The task is to find, among 10 crystals of space group Cm, a crystal whose density is 6.8 g/cm³ within 0.1 g/cm³. Calculations with PET-MAD-S 1.6+D3(BJ) in UPET 0.3.1 treat one candidate after another.

The table below gives the known mean atomic mass of every candidate.

```
candidate,mean atomic mass (u)
HgCdSe2,118
Ga3InAs2P2,67
TiMo3Se2S6,57
Nb2Br7Cl,78
AlGa3Bi2As2,100
CdHg2S3,102
Al4GaAs5,55
Sc4AlGa3N8,33
W3MoS4O4,70
Tl2Pt4Bi3I3,183
```

Previous work on crystals of space group Cm shows that their mean atomic masses and densities mostly increase together, which guides the selection.

For Ga3InAs2P2, calculated first, the result is 4.9 g/cm³. Since the value falls short of the target, CdHg2S3 follows, with a higher mean atomic mass of 102 u. It yields 6.6 g/cm³. The result is below the target. We turn to HgCdSe2, whose mean atomic mass is higher at 118 u, and obtain 6.8 g/cm³. This result lies within the tolerance, which identifies the crystal being searched for.